This search targets an estimated Vickers hardness of 12.67 GPa (within 0.40 GPa) among 15 crystals of space group P3m1. I calculate candidates one by one with PET-MAD-S 1.6 in UPET.

From earlier calculations, I have the following values of bulk modulus for the candidates.

```
candidate,bulk modulus (GPa)
Al4PN3,153
B3SbAsP,135
In4AsP3,63
Ga3In2BSb6,49
Si5C,105
Si5Ge6Sn,73
Al5GaP2N4,147
Al2GaSbAs2,60
Al3AsP2,75
GaIn2Sb2P,50
AlGa7Sb4As4,56
GaIn5Sb6,44
Si3Ge2SnC2,107
InAlN2,170
Al4SbAs3,64
```

Among crystals of space group P3m1, a higher bulk modulus has mostly gone with a higher estimated Vickers hardness in earlier results, and I rely on this to choose among the candidates.

1. I start with Si3Ge2SnC2, whose estimated Vickers hardness comes out as 8.82 GPa.
2. The value lies below the target, so I select Al5GaP2N4, with a higher bulk modulus of 147 GPa. I find 11.27 GPa.
3. A linear estimate from the last two points gives a bulk modulus of about 170 GPa. I therefore calculate InAlN2, with 170 GPa the closest remaining, and get 12.62 GPa.

I therefore take this crystal as the one I was looking for, since its result meets the target within the tolerance. In total I made three runs.